# The minimum direct gap as a selection criterion for crystals that contain sulfur

Out of 12 crystals that contain sulfur we seek one whose minimum direct gap is 1.566 eV to within 0.070 eV, computing the minimum direct gap for one candidate at a time with GLLB-SC in GPAW. Structural relaxation was not part of these runs. It had been done before, with r2SCAN+D3(BJ). As a guide, the mean atomic mass of each candidate, already known, is listed in the following table.

```
candidate,structure,mean atomic mass (u)
WMoSe2S2,P-6m2,83.6
Sn2SeS3,C2/m,68.8
TiSn3Se4S4,P-3m1,70.7
HfSn2SeS5,Cm,72.8
ZrSeS,C2/m,67.4
NbS2Br2,P-1,63.4
PtSn3Se2S6,Cm,75.1
Ga2SeS,P3m1,62.6
Li2S,rutile,15.3
Sb2S3,Pnma,67.9
HfPtSe2S2,P3m1,99.3
Mo4Se7S,Pm,80.7
```

Earlier results for crystals that contain sulfur show that those with a higher mean atomic mass mostly have a smaller minimum direct gap. This guides the choice of the next candidate. We start with HfSn2SeS5. Its minimum direct gap comes out as 1.992 eV. The value is too high. We move to a higher mean atomic mass and take Mo4Se7S (80.7 u), which gives 1.579 eV. With this the search is complete. This crystal meets the target of 1.566 eV within the tolerance.